Tuning the volume per atom of CoPtO2 (R-3m) through the strain along [0001] under uniaxial stress

We searched for the strain along [0001] under uniaxial stress that gave CoPtO2 (R-3m) a volume per atom of 10.197 Å³, within 0.006 Å³. The calculations used PBEsol in Quantum ESPRESSO 7.5. The answer had to come from runs at 0, +1, +2 and +3 %. Those were the only settings allowed.

The first run was at 0 %. It gave 10.072 Å³. So far the result was too low. It is known that stretching a crystal usually gives it more volume. That pointed to +1 % as the next setting. The run gave 10.115 Å³.

A linear estimate put the target at about +2.9 %. The next run used +3 %, the nearest setting. Result: 10.199 Å³. That fell within the tolerance. No further run was needed.